For WS2 (P6_3/mmc), the biaxial strain in the (0001) plane is varied until the minimum direct gap equals 1.79 eV within 0.03 eV. Each run is an LDA calculation in FLEUR MaX-R8.1. Before these calculations, all structures had been relaxed with PBE+D3(BJ). The accessible settings are limited to -2, -1, 0, +1 and +2 %.

At -2 %, the first result is 2.11 eV. The extreme setting used first gave a value above the target, so the search continues on one side only, with -1 %. The result is 1.95 eV. By a linear estimate, the target lies at about 0.0 %. Running at the nearest available setting, 0 %, gives 1.81 eV. This satisfies the tolerance, so no further runs are needed. Total: three runs.